Which of 8 crystals of space group P-3m1 has a minimum direct gap of 1.5 eV, within 0.1 eV? The minimum direct gap is calculated with GLLB-SC in GPAW, one candidate at a time. Geometries were taken from a prior relaxation with r2SCAN+rVV10.

Known values of the mean atomic mass for all candidates are given below.

```
candidate  mean atomic mass (u)
GeH                        36.8
SiH                        14.5
Ge2P2Te5                   93.9
Ge2Bi2Te5                 133.5
Sc2Ge2Te5                  97.0
GeSb4Te7                  121.1
Sc2Ge2S5                   43.9
HC                          6.5
```

The choice among crystals of space group P-3m1 is guided by earlier results. Within crystals of space group P-3m1, a higher mean atomic mass mostly comes with a smaller minimum direct gap. The first candidate is Ge2P2Te5, with a minimum direct gap of 0.5 eV. Since the value is below the target, Sc2Ge2S5 is chosen for its lower mean atomic mass of 43.9 u. Its result is 1.5 eV. This is the crystal sought. The search took two runs.